# How the pressure must be set to reach the wanted minimum direct gap in ScH4NF4 (I4/mcm)

Problem: at which pressure does the minimum direct gap of ScH4NF4 (I4/mcm) reach 8.35 eV, to within 0.01 eV? This is answered by calculations with HSE06 in VASP 6.6.1. Structural relaxation had been carried out beforehand with r2SCAN+D3(BJ). Calculations can only be run at the following settings: 0, 2, 4 and 6 GPa.

The first run, at 0 GPa, gives 8.22 eV. Since the first run was already at an end of the range and came out too low, all remaining settings lie on one side. 2 GPa is next and gives 8.30 eV. A linear estimate from the last two runs puts the target near 3.2 GPa. We take the closest setting, 4 GPa, and obtain 8.36 eV. This falls within the tolerance, which ends the search.